For K5NaSe3 (P-62m), the question is which pressure yields a density of 2.73 g/cm³, within 0.04 g/cm³. The answer is sought through PBE calculations performed with GPAW. Only the settings 0, 1.5, 3 and 6 GPa are accessible to the calculations.

At 0 GPa, the initial calculation yields 2.25 g/cm³. At this stage the result is too low. It is known that pressure raises the density. The search therefore moves to 3 GPa, where the value is 2.71 g/cm³. This lies within the tolerance, and the search ends here.